### Finding the share of Ga replaced by Al that gives Ga4As3N (I-42m) the wanted volume per atom

This memo describes a search for the share of Ga replaced by Al at which Ga4As3N (I-42m) has a volume per atom of 20.44 Å³, within 0.05 Å³. Each run is a calculation with SevenNet-0 in SevenNet. Calculations can be run only at the following settings: 0, 25, 50, 75 and 100 %.

A first run at 75 % gives 19.73 Å³. The value is below the target. With only one run it is not yet clear which direction raises it, so the next run is at 25 %, which gives 20.17 Å³. Going the same way, further than before, the run at 0 % gives 20.47 Å³. This is within the tolerance, so the search ends here after three runs. If one interpolates between the runs, the 20.44 Å³ mark would be hit at roughly 2.5 %.